Required thickness of a film with (111) faces for a given mean nearest-neighbour distance of Al2Pt (antifluorite)

Goal: find the thickness of a film with (111) faces that brings the mean nearest-neighbour distance of Al2Pt (antifluorite) to 2.4784 Å within 0.0020 Å, using PBEsol calculations in GPAW. Runs are available only at 3.4, 6.8, 10.2 and 13.6 Å.

The first run, at 13.6 Å, gives 2.5207 Å. The first run was at the end of the setting range, and its value was too high. With only one direction left, I moved to 6.8 Å, which gave 2.4979 Å. That step went the right way but not far enough, so I moved on to 3.4 Å. It gives 2.4782 Å. That is within tolerance, so I stopped there.